We search 10 crystals of space group Cmc2_1 for one with a volume per atom of 13.81 Å³ within 0.40 Å³, calculating the volume per atom with PBE in the unnamed plane-wave code for one candidate at a time. Each candidate's mean atomic mass, known in advance, appears in the table below.

```
candidate,mean atomic mass (u)
Ga2InN3,49.38
SnO,67.35
BeCd2S3,55.00
ScB2P3,26.58
Be3Te2S,52.38
Mg2BeS3,25.63
AlIn2N3,49.77
Al2GaN3,27.62
Si2Bi2Se,110.62
ZnBe2O3,21.90
```

Earlier results for crystals of space group Cmc2_1 show that those with a higher mean atomic mass mostly have a larger volume per atom, and this trend guides the choice among the candidates.

A first calculation for Al2GaN3 gives 11.01 Å³. This is too low, so we turn to a crystal with a higher mean atomic mass: Ga2InN3, with 49.38 u, gives 13.03 Å³. A linear estimate from the last two points suggests a mean atomic mass near 57.78 u. The closest remaining candidate is BeCd2S3, at 55.00 u, giving 21.39 Å³. The straight line through the last two results meets the target at a mean atomic mass of about 49.90 u, so AlIn2N3, with 49.77 u, comes next. It gives 13.97 Å³. This crystal meets the requirement, and no further candidates need checking.